Exercise: which of 12 crystals that contain molybdenum has a Young's modulus of 447.40 GPa, within 10.00 GPa? The Young's modulus is calculated one candidate at a time with PET-OMat-S in UPET. Values of formation energy for the candidates, known from earlier calculations, are given in the table.

| candidate | structure | formation energy (eV/atom) |
|---|---|---|
| CrW2MoN4 | P3m1 | −0.41 |
| Zr2WMo3N6 | P3m1 | −0.70 |
| NiMo3 | Cu3Au type | 0.11 |
| V3Mo5 | Im-3m | −0.11 |
| TaMoC2 | P4/mmm | −0.25 |
| TaW14Mo | I-42m | 0.09 |
| W4MoN5 | P-6m2 | −0.25 |
| Nb3W4Mo | Cmm2 | −0.02 |
| Ta2WMo3C6 | Cm | −0.12 |
| W2MoSi6 | I4/mmm | −0.38 |
| Ti4MoN5 | P-6m2 | −1.32 |
| Rb4MoSe2S2 | Cmm2 | −0.85 |

Earlier results for crystals that contain molybdenum show that those with a higher formation energy mostly have a lower Young's modulus. This guides the choice of the next candidate.

Start with W2MoSi6. The result is 385.62 GPa. The result falls short of the target. We therefore choose Zr2WMo3N6, whose formation energy is lower (−0.70 eV/atom), and obtain 473.82 GPa. The value exceeds the target, so the choice moves to a higher formation energy. CrW2MoN4 (−0.41 eV/atom) gives 449.90 GPa. This is the required crystal. The search took three runs.